Finding the strain along [010] under uniaxial stress that gives CoB (Pnma) a chosen volume per atom

The aim is to find the strain along [010] under uniaxial stress that gives CoB (Pnma) a volume per atom of 7.761 Å³, to within 0.006 Å³. Runs with PBE in GPAW 26.7.0 settle the question. Runs are available only at the following settings: -2.4, -1.2, 0, +1.2 and +2.4 %.

Starting at 0 %, the calculation gives 7.777 Å³. Going to -1.2 % is the natural next step, because the value is too high and stretching a crystal usually gives it more volume. The run at -1.2 % gives 7.748 Å³. Between -1.2 % and 0 % there is no available setting, and neither of them comes within the tolerance of the target. The target, 7.761 Å³, still lies between their two results. The closer of the pair is -1.2 %, at 7.748 Å³, and a straight-line estimate places the target at about -0.7 %.